At which pressure does the maximum zone-centre phonon frequency without LO shift of KYMgN2 (P-4m2) reach 518.94 cm⁻¹, within 2.00 cm⁻¹? Calculations with PBEsol in VASP 6.6.1 answer this. We can run the calculation at 0, 1, 2, 3 and 4 GPa only.

The calculation at 0 GPa comes first. It gives 510.19 cm⁻¹.

The first value was too low, and it came from an end setting. Only one direction is open. The next run uses 1 GPa and gives 518.85 cm⁻¹. That is close enough. The search took two runs.